# Searching crystals of the NiAs type for a target lattice parameter a

Using UPET with PET-OMat-S, lattice parameter a is calculated candidate by candidate to find which of 11 crystals of the NiAs type reaches 2.68 Å within 0.06 Å.

Below, the candidates are listed with their known mean atomic mass.

```
candidate  mean atomic mass (u)
AlAg                      67.43
CrN                       33.00
AuSn                     157.84
PtSn                     156.90
CoSb                      90.35
PbTe                     167.40
GdN                       85.63
PbS                      119.63
NiAs                      66.81
HfSe                     128.73
ScS                       38.51
```

Earlier results for crystals of the NiAs type indicate that those with a higher mean atomic mass mostly have a larger lattice parameter a, which is used to guide the search. The calculation for AuSn comes first and returns 4.44 Å. Since the value is too high, ScS is tried next, having a lower mean atomic mass of 38.51 u. It yields 3.63 Å. Next is CrN, whose mean atomic mass of 33.00 u is lower. Its result is 2.72 Å. This crystal is the one sought, and the search ends after three runs.